For EuTiO3 (cubic perovskite), the question is which biaxial strain in the (110) plane brings the density to 6.66 g/cm³ within 0.02 g/cm³. Calculations with SevenNet-0 in SevenNet were used to find out. Because the available runs cover just -2.4, -1.2, 0, +1.2 and +2.4 %, the question can only be answered to the resolution of these settings.

I started at 0 %, which gives 6.75 g/cm³. It is known that stretching a crystal usually lowers its density. As the result up to this point was too high, this pointed towards +1.2 %, which gave 6.65 g/cm³. The result is within the tolerance of the target, so the search finished after two runs.